This memo tracks a search: for TiO2 (I4_1/amd), what pressure brings the density to 4.07 g/cm³ within 0.01 g/cm³? Each run uses PET-OMAD-S in UPET. The choice is restricted to the settings we can actually run, which are 0, 2.5, 5 and 7.5 GPa.

At 0 GPa, the first result is 3.91 g/cm³. So far the result is too low. We know that pressure raises the density, so that points to 2.5 GPa as the next setting. It gives 3.97 g/cm³.

A linear estimate from the last two points puts the target near 6.7 GPa, so we run the closest setting, 7.5 GPa, and get 4.08 g/cm³. The search ends here, since this is within the tolerance. Total: three runs.